Using VASP 6.6.1 with LDA, a series of runs is made to locate the strain along [0001] under uniaxial stress at which the mean nearest-neighbour distance of Al4C3 (R-3m) matches 1.972 Å to within 0.001 Å. The available runs are restricted to 0, +0.75, +1.5 and +2.25 %.

Run one is made at +0.75 % and gives 1.960 Å.

It is known that stretching a crystal usually moves its atoms apart. With the present value too low, the search therefore moves to +1.5 %, which returns 1.966 Å.

Fitting a straight line to the last two results puts the target at roughly +2.25 %. The closest setting that can be used is +2.25 %, and it gives 1.972 Å.

With this the target of 1.972 Å is met to within tolerance, and no further runs are needed.